# A search of crystals of space group R3m for a chosen minimum optical phonon frequency

The question is which of 12 crystals of space group R3m has a minimum optical phonon frequency of 93.51 cm⁻¹, within 6.00 cm⁻¹. The minimum optical phonon frequency is calculated with PET-OMAD-S+D3(BJ) in UPET, one candidate at a time.

What is known beforehand is the mean atomic mass of each candidate, as given below.

| candidate | mean atomic mass (u) |
|---|---|
| In5BiSb4 | 127.01 |
| GaAlN2 | 31.18 |
| GaInSb2 | 107.02 |
| MgZnSe2 | 61.91 |
| Ga3AlAs4 | 66.98 |
| Sc2GaIn2N5 | 45.93 |
| Al4Ga3As6N | 55.76 |
| WS2 | 82.65 |
| Be3CdSe3S | 51.05 |
| In2SeS | 85.17 |
| YAl2InN4 | 39.21 |
| Al4In3As4P3 | 60.36 |

The choice is guided by earlier results for crystals of space group R3m, in which the minimum optical phonon frequency mostly falls as the mean atomic mass rises.

1. The search opens with WS2, for which the result is 290.21 cm⁻¹.
2. Since the result lies above the target, the next candidate should have a higher mean atomic mass. The crystal In5BiSb4, with 127.01 u, gives 22.45 cm⁻¹.
3. A straight line through the last two results puts the target at a mean atomic mass of about 115.24 u. Of the candidates left, GaInSb2 comes nearest, at 107.02 u, and gives 32.24 cm⁻¹.
4. As the result is too low, the search moves to a lower mean atomic mass and takes In2SeS (85.17 u), which comes out at 39.95 cm⁻¹.

The search ends here without a match. Taken together, the results so far and the rule that guided the search place the mean atomic mass of the wanted crystal between 82.65 u and 85.17 u, yet none of the untried candidates falls in that range. The closest value found was that of In2SeS, at 39.95 cm⁻¹.